We search 10 crystals of space group P3m1 for a maximum zone-centre phonon frequency without LO shift of 1064 cm⁻¹, allowing 20 cm⁻¹. The candidates are calculated one after another with rigid-ion Morse, using LAMMPS 22 Jul 2025.

Earlier calculations give the volume per atom of each candidate, as listed in the table below.

```
candidate	volume per atom (Å³)
ZrSiSn2O8	26.51
ZrSi2SnO8	23.08
CaZn3O4	13.18
SiGe2SnO8	21.63
MgCo7O8	11.99
Mg4SiSnO8	11.66
CaZn2O3	13.75
CaZn5O6	12.65
Zn4SiGeO8	10.72
Mg3Co5O8	12.01
```

Earlier results for crystals of space group P3m1 show that those with a larger volume per atom mostly have a higher maximum zone-centre phonon frequency without LO shift. This guides the choice.

First, Zn4SiGeO8 is calculated. The result is 896 cm⁻¹. The value falls short of the target, which points to a crystal with a larger volume per atom. CaZn2O3 has 13.75 Å³, and its calculation gives 705 cm⁻¹. The result for CaZn2O3 moved away from the target, against the rule of thumb, so the volume per atom is not all that counts. The search continues. To bring the value up, we pick a crystal whose volume per atom is larger: ZrSi2SnO8, at 23.08 Å³. The result is 1165 cm⁻¹. A linear estimate based on the last two results points to a volume per atom of about 21.03 Å³. We take SiGe2SnO8, whose volume per atom of 21.63 Å³ is closest among those left, and get 1066 cm⁻¹. This is the crystal we were looking for, so the search ends here.